Worked exercise: using PET-MAD-S 1.6 in UPET, determine the share of Hf replaced by Zr for which the lattice parameter c of Hf4NbC3N2 (Imm2) equals 16.195 Å to within 0.009 Å. Only the settings 0, 25, 50, 75 and 100 % can be computed. Intermediate values are not available.

A first calculation at 25 % yields 16.257 Å. Since the result is too high and its trend is not yet known, a second calculation is carried out at 50 %, giving 16.273 Å.

The direction was wrong, so 0 %, on the opposite side, comes next, giving 16.197 Å. The value is now close enough to 16.195 Å, and no further runs are needed.